# Finding the biaxial strain in the (001) plane that gives ZrHf3Te3Se5 (Pm) the right mean nearest-neighbour distance

Calculations with PET-MAD-S 1.6+D3(BJ) in UPET 0.3.1 are used to track down the biaxial strain in the (001) plane at which the mean nearest-neighbour distance of ZrHf3Te3Se5 (Pm) comes to 2.6836 Å, allowing a margin of 0.0020 Å. Because runs can only be performed at -4.5, -3, -1.5 and 0 %, the question comes down to choosing among these settings.

At -1.5 %, the opening run comes out at 2.7058 Å.

So far the result is too high. Physics offers a guide here: stretching a crystal usually moves its atoms apart. Following that hint, the next run uses -3 % and yields 2.6951 Å.

A straight line through the last two runs reaches the target at about -4.6 %. The nearest available setting is -4.5 %, which gives 2.6849 Å.

That is within the tolerance, so the search ends there, after three runs.

Gathered in one place, the runs look like this, listed from first to last.

```
strain (%)  mean nearest-neighbour distance (Å)
-1.5                                     2.7058
-3                                       2.6951
-4.5                                     2.6849
```